The search covers 11 crystals that contain germanium for an effective hole mass of 1.60 mₑ ± 0.09 mₑ. Each candidate is calculated separately with PBE in CP2K. For each candidate, the band gap is available from earlier calculations. The values are as follows.

\begin{tabular}{lr}
\hline
candidate & band gap (eV) \\
\hline
GeSnSb4S8 (P1) & 1.189 \\
HfSiGeSnO8 (P-1) & 1.682 \\
Sc2GeSe3S (Imm2) & 0.470 \\
ZrGeO4 (P-42\_1m) & 2.186 \\
TiGeAs2O (P2\_1) & 0.400 \\
HfGeO4 (I-4m2) & 2.608 \\
ZnGe2O5 (Cmcm) & 1.015 \\
Zn2GeO3 (P3m1) & 0.676 \\
GaAuGeSe4 (I-4) & 0.498 \\
Hf3Si2Ge2SnO16 (Pmm2) & 1.514 \\
Si2GePbO8 (P3) & 1.703 \\
\hline
\end{tabular}

In earlier results for crystals that contain germanium, the band gap and the effective hole mass mostly rise together. A candidate with a larger band gap is therefore expected to have a larger effective hole mass.

1. Candidate one, GeSnSb4S8, yields 0.63 mₑ.
2. Si2GePbO8 follows, chosen for its larger band gap of 1.703 eV. Result: 2.74 mₑ.
3. A straight-line estimate gives a band gap of about 1.425 eV. Of the remaining candidates, Hf3Si2Ge2SnO16 at 1.514 eV is nearest. Result: 1.64 mₑ.

With this result inside the tolerance, this crystal is the answer. The search ends.